The task is to find, among 9 crystals that contain nitrogen, one whose elastic constant C44 is 162.1 GPa to within 5.0 GPa. Each candidate is calculated in turn with PBEsol in the unnamed code.

The following table gives the formation energy for each candidate, as obtained in earlier calculations.

```
candidate  structure  formation energy (eV/atom)
Al6PN5          P31m                      −1.208
Zr2RuN      P6_3/mmc                      −1.020
ZnCdC2N4        R-3m                       0.039
Al3PN2          P3m1                      −0.870
LuTaN2      P6_3/mmc                      −1.692
TaAlN2          P3m1                      −0.960
GaIn2As2N      I-4m2                      −0.034
Ti2VCN2         I4mm                      −1.372
Ta2MoN3        P-62m                      −1.060
```

Earlier results for crystals that contain nitrogen suggest a trend: a higher formation energy usually comes with a lower elastic constant C44. The choice of candidates follows this trend.

For TaAlN2, our first candidate, the calculation gives 46.3 GPa. We fell short, so next comes LuTaN2, whose formation energy of −1.692 eV/atom is lower. Its result is 201.9 GPa. The linear estimate gives a formation energy of about −1.505 eV/atom. The nearest candidate left is Ti2VCN2, whose formation energy is −1.372 eV/atom, and its result is 180.6 GPa. Fitting a straight line through the last two points, we aim for a formation energy of about −1.094 eV/atom. That leads us to Ta2MoN3 (−1.060 eV/atom), which gives 163.6 GPa. Ta2MoN3 meets the target with 163.6 GPa, after four runs.